# Tuning the lattice parameter c of NiSi (Pnma) through the share of Ni replaced by Fe

The aim is to find the share of Ni replaced by Fe at which the lattice parameter c of NiSi (Pnma) reaches 5.82 Å within 0.01 Å. Each run uses MACE-MPA-0 in MACE 0.3.16. Only the settings 0, 6.25, 12.5 and 25 % are available for calculation.

The search starts at 6.25 %, which gives 5.73 Å. This value is too low. One run does not show which way to move, so a second run is made at 0 %. It gives 5.71 Å. This step went the wrong way. At 12.5 %, on the opposite side, the result is 5.75 Å. The direction was right, but the step was short. At 25 %, further on, the result is 5.82 Å. This result matches the target of 5.82 Å within the tolerance. The search ends here, after four runs.